Runs in the unnamed plane-wave code with PBE are used to find the biaxial strain in its plane at which the mean nearest-neighbour distance of Mo2TeSe2S (single layer) comes to 2.555 Å, to within 0.001 Å. The available settings are 0, +0.75, +1.5 and +3 %, and no others.

The search begins at 0 %, which gives 2.551 Å. So far the result is too low. It is known that stretching a crystal usually moves its atoms apart. The search therefore moves to +1.5 %, which gives 2.558 Å. Drawing a straight line through the last two results puts the target near +0.86 %. At +0.75 %, the nearest available, the value is 2.555 Å. This is close enough, and the search ends.